# Ta2O5 (Cmmm): solving for the strain along [010] under uniaxial stress at a wanted minimum direct gap

The aim is the strain along [010] under uniaxial stress at which Ta2O5 (Cmmm) has a minimum direct gap of 5.125 eV (tolerance 0.008 eV). Runs were done with PBE0@PBE in GPAW 26.7.0. The structures had been relaxed with PBEsol beforehand. The setting can only take the values -1.5, -0.75, 0, +0.75 and +1.5 %.

At 0 % the result is 5.205 eV. Above the target, and one run cannot tell which way to move. At +0.75 %: 5.242 eV. Fitting a line through the last two results puts the target near -1.62 %. I ran the nearest setting, -1.5 %: 5.127 eV. That is within the tolerance of the target, so the search stops here after three runs.